# Finding a target band gap among crystals with the wurtzite structure

The task here is to find, among 10 crystals with the wurtzite structure, a crystal whose band gap is 3.43 eV within 0.10 eV. Each candidate is calculated in turn with PW91 in FLEUR. Before these calculations, the structures were relaxed with a different method, PBE. For every candidate we already know the mean atomic mass, as given in the following table.

| candidate | mean atomic mass (u) |
|---|---|
| CdS | 72.2 |
| CdSb | 117.1 |
| AlN | 20.5 |
| MgS | 28.2 |
| SiGe | 50.4 |
| InN | 64.4 |
| GaN | 41.9 |
| NbAs | 83.9 |
| AlSb | 74.4 |
| WP | 107.4 |

The search is guided by a trend seen in earlier results for crystals with the wurtzite structure, namely that those with a higher mean atomic mass mostly have a smaller band gap.

Our first calculation is for NbAs, and the result is 0.00 eV. We are below the target, so a crystal with a lower mean atomic mass comes next. For AlN, with 20.5 u, the value is 4.08 eV. From a straight line through the two latest results, the target should be near a mean atomic mass of 30.6 u. The nearest candidate left is MgS, at 28.2 u, with a result of 3.37 eV. Since the result falls within the tolerance, the search ends with this crystal.